**Biaxial strain in the (0001) plane as a control parameter for the band gap of Mo2Te3Se (P3m1)**

Calculations with LDA in FLEUR are used to locate the biaxial strain in the (0001) plane at which Mo2Te3Se (P3m1) has a band gap of 0.628 eV, within 0.008 eV. All calculations start from structures relaxed beforehand with rev-vdW-DF2. Calculations are available only at -1, -0.5, 0, +0.5 and +1 %.

At 0 %, the starting point, the value is 0.578 eV. Since the result is too low and its dependence on the setting is not yet known, a second run follows at −0.5 %. It yields 0.602 eV.

A linear estimate from the last two runs places the target near −1.04 %. The closest setting that can be used is −1 %, and it yields 0.627 eV. This satisfies the tolerance around the target 0.628 eV, and the search concludes after three runs.